Among 11 films that contain yttrium, we look for one with a surface energy of 2.1 J/m², to within 0.1 J/m². Calculations use PBE in Quantum ESPRESSO, one candidate per run.

The candidates and their mean nearest-neighbour distance, as found in earlier calculations, are these:

| candidate | crystal structure | film | mean nearest-neighbour distance (Å) |
|---|---|---|---|
| YCd2(11-20) | P6/mmm | 12.4 Å | 3.023 |
| YSc2AlN4(11-20) | R3m | 8.0 Å | 2.029 |
| Y2ScInN4(11-20) | R-3m | 6.8 Å | 2.157 |
| Y2Cl3(010) | C2/m | 7.7 Å | 2.676 |
| YN(110) | rock salt | 15.6 Å | 2.350 |
| YB12(001) | Fm-3m | 3.7 Å | 1.741 |
| YScO3(100) | Pnma | 5.7 Å | 2.041 |
| YVSi2(110) | Pmc2_1 | 9.2 Å | 2.521 |
| YBi(001) | rock salt | 6.3 Å | 3.154 |
| Y4CdAs4S(11-20) | R3m | 4.5 Å | 2.731 |
| LaY3P4(100) | I4/mmm | 8.7 Å | 2.816 |

Among films that contain yttrium, a larger mean nearest-neighbour distance has mostly gone with a lower surface energy in earlier results, and this guides which candidate we try.

For LaY3P4(100), the first crystal calculated, the surface energy is 0.7 J/m². The result is below the target, which points to a crystal with a smaller mean nearest-neighbour distance. For Y2ScInN4(11-20), with a mean nearest-neighbour distance of 2.157 Å, the value obtained is 1.8 J/m². From the last two results, a linear estimate places the target at a mean nearest-neighbour distance of about 1.977 Å. Among the candidates left, YSc2AlN4(11-20) with 2.029 Å is nearest. It gives 2.1 J/m². This crystal meets the target, and the search ends after three runs.